We look for the biaxial strain in the (001) plane that gives Al7Ni (I4/mmm) a mean nearest-neighbour distance of 2.714 Å, within 0.001 Å. Each run is a PET-OMAD-S calculation in UPET. Only the settings 0, +1.2, +2.4 and +3.6 % can be used for the runs.

The search starts at +2.4 %, with a result of 2.724 Å.

With +1.2 % we get 2.714 Å. We chose this setting because the last value was too high and stretching a crystal usually moves its atoms apart. The result is within the tolerance. The search is done.